The aim is to find the biaxial strain in its plane at which WMoS4 (single layer) attains a mean nearest-neighbour distance of 2.421 Å (tolerance 0.001 Å). Calculations with PBE in SIESTA 5.4.2 are used to answer this. The admissible settings are limited to -1, -0.5, 0, +0.5 and +1 %.

At 0 %, the initial calculation yields 2.424 Å. At this stage the result is too high. It is known that stretching a crystal usually moves its atoms apart. The search therefore moves to -1 %, where the value is 2.418 Å.

On a linear estimate from the last two runs, about -0.50 % is required. The run at -0.5 %, closest to this, gives 2.421 Å. This meets the target within the tolerance. The search concludes after three runs.

For reference, every run from the preceding account is given below in the sequence in which it was made.

| strain (%) | mean nearest-neighbour distance (Å) |
|---|---|
| 0 | 2.424 |
| -1 | 2.418 |
| -0.5 | 2.421 |